A target minimum optical phonon frequency among crystals of two elements

Among 10 crystals of two elements, the task is to identify a crystal whose minimum optical phonon frequency equals 126 cm⁻¹ within 3 cm⁻¹. Each candidate in turn is calculated with PBEsol in VASP. For each candidate, the volume per atom is already known from earlier calculations. These values are listed below.

\begin{tabular}{lrr}
\hline
candidate & structure & volume per atom (Å³) \\
\hline
In2O3 & R3m & 13.5 \\
CaSe & P6\_3/mmc & 31.1 \\
MgC2 & I4/mmm & 12.0 \\
Ga2O3 & R3m & 10.3 \\
GeC & wurtzite & 11.9 \\
MgH2 & Pnma & 8.1 \\
MgSi2 & CdI2 type & 19.0 \\
Cu2Pt3 & P-3m1 & 14.6 \\
MnCd2 & P4/mmm & 21.1 \\
WAs2 & C2/m & 16.7 \\
\hline
\end{tabular}

For crystals of two elements, it is known from earlier results that the volume per atom and the minimum optical phonon frequency mostly move in opposite directions: those with a larger volume per atom tend to have a lower minimum optical phonon frequency. This served as a guide in choosing.

The search begins with In2O3, for which the calculation gives 91 cm⁻¹.

The value falls short of the target, and the search therefore moves to a smaller volume per atom. For MgH2, with a volume per atom of 8.1 Å³, the result is 134 cm⁻¹.

A straight line through the last two results puts the target at a volume per atom of about 9.1 Å³. Of the remaining candidates, Ga2O3 comes nearest, with 10.3 Å³, and it gives 124 cm⁻¹.

This value meets the target within the tolerance, so this crystal is the one being looked for.